We want to find, among 10 crystals that contain antimony, one with a longitudinal speed of sound of 5.293 km/s (within 0.090 km/s). Each candidate is calculated in turn using r2SCAN+rVV10 in VASP. Here is the mean nearest-neighbour distance for each candidate, taken from earlier calculations:

| candidate | structure | mean nearest-neighbour distance (Å) |
|---|---|---|
| NiSb2O6 | P-31m | 2.01 |
| GaIn3Sb4 | P-43m | 2.73 |
| InSb | wurtzite | 2.82 |
| SnSb | rock salt | 3.06 |
| NbFeSb | half-Heusler | 2.56 |
| AlGaSbP | Pmm2 | 2.46 |
| AlSb | zinc blende | 2.67 |
| YSb | rock salt | 3.10 |
| InSb | zinc blende | 2.83 |
| TaFeSb | half-Heusler | 2.56 |

Earlier results for crystals that contain antimony suggest that a larger mean nearest-neighbour distance usually goes with a lower longitudinal speed of sound, and we use that to guide the choice.

The first candidate, SnSb, gives 3.839 km/s. That is too low, so the next candidate should have a smaller mean nearest-neighbour distance: TaFeSb, with 2.56 Å. It gives 5.320 km/s. That is within tolerance, so this crystal is the answer to the search.